### Which biaxial strain in the (0001) plane brings the density of TaB2 (P6/mmm) to a set value?

Which biaxial strain in the (0001) plane gives TaB2 (P6/mmm) a density of 12.07 g/cm³, to within 0.01 g/cm³? Runs with PBE in GPAW 26.7.0 settle the question. You can run the calculation only at -0.75, 0, +0.75 and +1.5 %.

The search begins at 0 %, which gives 12.16 g/cm³. The current value is too high. From physics we know that stretching a crystal usually lowers its density, so +0.75 % is the sensible next choice. It yields 12.07 g/cm³. That meets the target within the tolerance. The search ends here, after two runs.